## Target bulk modulus: candidates from crystals of four elements

Runs with PBEsol in the unnamed plane-wave code are made on 11 crystals of four elements, one candidate at a time, to find one with a bulk modulus of 43 GPa to within 8 GPa.

From earlier work, the volume per atom of each candidate is as follows.

| candidate | structure | volume per atom (Å³) |
|---|---|---|
| Mg4HfSiO8 | F-43m | 10.50 |
| TiTaNbC3 | I4mm | 10.66 |
| ScGa2Cu3O6 | C2/m | 11.44 |
| Al2GaIn3N6 | Cm | 13.05 |
| Ti4Pt4Si3Ge | P-43m | 16.77 |
| TiTaNbRu3 | P4mm | 15.06 |
| Zr2NiPtGe2 | P-4m2 | 17.86 |
| Cd4TeSe2S | Pm | 28.61 |
| V3Ga2WC2 | P3m1 | 11.96 |
| Al3Ga2InP6 | P3m1 | 21.12 |
| Mg2BeCd2Te5 | R3m | 31.36 |

As a guide: in earlier results for crystals of four elements, a larger volume per atom usually came with a lower bulk modulus. First up is Zr2NiPtGe2, which gives 154 GPa. Too high. Moving to a larger volume per atom, we try Cd4TeSe2S (28.61 Å³), which gives 50 GPa. This is the crystal we were looking for, so the search stops here.